The aim is to find the biaxial strain in the (110) plane at which the density of CsO2 (I4/mmm) reaches 3.76 g/cm³, within 0.01 g/cm³. Calculations with r2SCAN in the unnamed code are used. Only the settings 0, +1, +2 and +3 % are accessible to the calculations.

Starting at 0 %, the result is 3.96 g/cm³. The result so far is too high. The search continues on the side indicated by the fact that stretching a crystal usually lowers its density, with +2 % giving 3.83 g/cm³. Fitting a straight line to the last two runs puts the target near +3.1 %. At +3 %, the nearest available setting, the result is 3.77 g/cm³. This is within tolerance of the target, 3.76 g/cm³, and the search ends after three runs.